### Matching a desired minimum direct gap within crystals of space group P6_3mc

The question is which of 9 crystals of space group P6_3mc has a minimum direct gap of 1.5 eV, within 0.1 eV. Candidates were calculated one after another with LDA using SIESTA. Relaxation of the crystal structures had been carried out with PBEsol before these calculations.

For all candidates, the mean atomic mass is known in advance, as listed below.

| candidate | mean atomic mass (u) |
|---|---|
| SiGe | 50.36 |
| HfSiC2 | 57.65 |
| MgZn3Te4 | 91.36 |
| ZnTe | 96.49 |
| Sc2BN3 | 23.79 |
| Zn3HgTe4 | 113.39 |
| TiSnO4 | 38.43 |
| MgS | 28.18 |
| NaTlO | 81.12 |

The selection was guided by earlier results for crystals of space group P6_3mc, in which a higher mean atomic mass is mostly accompanied by a smaller minimum direct gap.

First, MgS was calculated, yielding a minimum direct gap of 3.3 eV. As the value exceeded the target, NaTlO, whose mean atomic mass is higher at 81.12 u, was calculated next and gave 1.5 eV. This crystal is thus the one that was looked for, and no further candidates were calculated.